**Worked exercise: setting the density of Ba2ScTaO6 (P4/mmm) through the biaxial strain in the (001) plane**

We wanted to find the biaxial strain in the (001) plane at which the density of Ba2ScTaO6 (P4/mmm) came to 7.30 g/cm³, within 0.02 g/cm³, and answered this with r2SCAN calculations in the unnamed code. Only -3.6, -2.4, -1.2 and 0 % were open to calculation, so the answer had to be chosen from among these values.

A first run was made at 0 %. It gave 7.07 g/cm³.

Given a value that was too low, and given that stretching a crystal usually lowers its density, the search moved to −1.2 %. The calculation returned 7.19 g/cm³.

From the last two runs, a linear estimate put the target at about −2.3 %. The nearest setting we could use was −2.4 %. It gave 7.30 g/cm³.

This was within the tolerance of the target, and the search ended after three runs.